Target: an elastic constant C33 of 162.2 GPa, within 20.0 GPa, among 11 crystals of four elements. Candidates are computed one by one using PET-OMat-S in UPET. Each candidate's volume per atom, from earlier calculations:

| candidate | structure | volume per atom (Å³) |
|---|---|---|
| Al2InAsP2 | I-4m2 | 23.455 |
| HfAl2W3C2 | P3m1 | 14.141 |
| Ca3Ag3SbAs2 | P-62m | 22.961 |
| TiTa4NbC6 | P3m1 | 11.104 |
| MnAl2FeSn2 | P-4m2 | 17.221 |
| CaCoNiSn2 | I-4m2 | 20.658 |
| ZrHf3CN3 | R3m | 12.018 |
| Ti2TaAlC2 | P6_3/mmc | 13.111 |
| ScAl3Ga2N6 | P3m1 | 11.651 |
| In4CdP4Se | R3m | 27.079 |
| TiMoCN | P3m1 | 10.305 |

Earlier results for crystals of four elements show that those with a larger volume per atom mostly have a lower elastic constant C33, which guides the choice.

Starting with In4CdP4Se, the elastic constant C33 comes out as 106.2 GPa.

Since the value is too low, we pick Al2InAsP2 with its smaller volume per atom (23.455 Å³) and obtain 102.3 GPa.

Al2InAsP2 took the value further from the target despite its volume per atom, so the rule of thumb has limits here. We continue. Since the value is too low, we pick CaCoNiSn2 with its smaller volume per atom (20.658 Å³) and obtain 106.7 GPa.

Below the target, hence HfAl2W3C2 next, whose volume per atom of 14.141 Å³ is smaller. Result: 283.6 GPa.

A linear estimate from the last two results points to a volume per atom near 18.613 Å³, so we take MnAl2FeSn2 (17.221 Å³), the nearest remaining, and get 163.5 GPa.

This lies close enough to the target of 162.2 GPa, which makes this crystal the answer.